This search goes through 12 crystals of space group I-4m2 until one reaches a density of 5.335 g/cm³ within 0.100 g/cm³. Calculations use PBE+D3 in CP2K 2026.2, one candidate at a time. The mean atomic mass of each candidate is already known:

```
candidate   mean atomic mass (u)
SiGe9                       68.2
Ga2InAs3                    79.8
Ga4InP5                     54.9
Zn4SbBr2N                   69.6
MgZn2Te3                    89.6
Al2InP2N                    40.8
Zn2HgTe2Se                 110.9
Ga4InSb5                   100.3
Ca4SbBr2N                   57.0
ZnHg2Te3                   141.6
MgCd2Te3                   105.3
MgHg2Te3                   134.7
```

In earlier results for crystals of space group I-4m2, the density is mostly higher where the mean atomic mass is higher. The search relies on this within these crystals.

The first candidate is Zn2HgTe2Se, with a density of 6.394 g/cm³. Too high. The next candidate, Ga2InAs3, has a lower mean atomic mass of 79.8 u and gives 5.259 g/cm³. With this result, the sought crystal is found and the search is complete.